### Screening films with (110) faces that contain aluminium for a given work function

The aim is to find, among 10 films with (110) faces that contain aluminium, a crystal with a work function of 3.439 eV, to within 0.040 eV. Each candidate is calculated in turn with PBEsol in GPAW. Earlier calculations give the mean nearest-neighbour distance of each candidate:

```
candidate       crystal structure                     film  mean nearest-neighbour distance (Å)
Li2AlAg(110)                F-43m                    8.8 Å                               2.6205
Al2CuRu(110)                 Cmme                    8.6 Å                               2.5028
Al3Ir5W2(110)                   –   11 Å, W at the surface                               2.5787
Al2CoCu(110)               P4/mmm                    8.0 Å                               2.4368
YAl(110)                CsCl type                   15.1 Å                               3.0747
MnAlAu2(110)              Heusler                    4.4 Å                               2.6947
Al4RuOs(110)                 C2/m                   11.8 Å                               2.5498
Ti2Al3Co(110)                P4mm                    4.1 Å                               2.5103
Al2Fe3Rh5(110)                  –  10 Å, Al at the surface                               2.5419
AlNi2Cu(110)                 Pmm2                    6.2 Å                               2.4376
```

For films with (110) faces that contain aluminium, earlier results show mean nearest-neighbour distance and work function mostly moving in opposite directions: a larger mean nearest-neighbour distance usually means a smaller work function. I pick candidates accordingly. Starting with Al2CoCu(110), I obtain 4.791 eV. The result is above the target. Next is MnAlAu2(110), whose mean nearest-neighbour distance is larger at 2.6947 Å. It gives 4.613 eV. Above the target, so the next candidate should have a larger mean nearest-neighbour distance. YAl(110), at 3.0747 Å, gives 3.435 eV. This is the crystal I was looking for, so the search ends here.